To find out at which pressure the minimum direct gap of LiAlSn2P4 (I-4) equals 1.26 eV within 0.02 eV, a series of PBE runs was made in CP2K. We only have calculations at 0, 1.5, 3 and 6 GPa, so those are the settings to choose from.

The search begins at 6 GPa, with a result of 1.47 eV. An extreme setting was tried first. The value there is too high. Only one direction is left open. Setting 1.5 GPa is run next. It yields 1.32 eV. The last two points, joined by a straight line, hit the target at about −0.3 GPa. At 0 GPa, the nearest setting on offer, the result is 1.21 eV. Between the neighbouring settings 0 GPa and 1.5 GPa the result passes the target of 1.26 eV, but both miss it by more than the tolerance. So no setting fits. The closest one is 0 GPa, with 1.21 eV, and a straight line between the two results crosses the target at about 0.7 GPa.